Runs at different values of the biaxial strain in the (0001) plane were performed with CHGNet 0.3.0+D3(BJ) in the chgnet package in order to bring the strain normal to the plane of GaSe (P6_3mc) to 1.778 %, within 0.300 %. The settings accessible to the calculations are restricted to -2.4, -1.2, +1.2 and +2.4 %.

Starting at +1.2 %, the calculation yields −1.278 %. Because a crystal that is stretched in a plane usually gets thinner across it, and the current value is too low, the search was moved to −2.4 %. There, 2.387 % was obtained. The target lies between the results at −2.4 % and +1.2 %, so the next calculation is carried out at −1.2 %, giving 1.107 %. Between the neighbouring settings −2.4 % and −1.2 %, the calculated values enclose the target of 1.778 %, yet neither is close enough to it. Of the two, −2.4 % is closer, giving 2.387 %. The target is estimated by linear interpolation to be reached near −1.8 %.

All runs described above are listed in the following table in the order in which they were performed.

```
strain (%)  normal strain (%)
1.2                    −1.278
−2.4                    2.387
−1.2                    1.107
```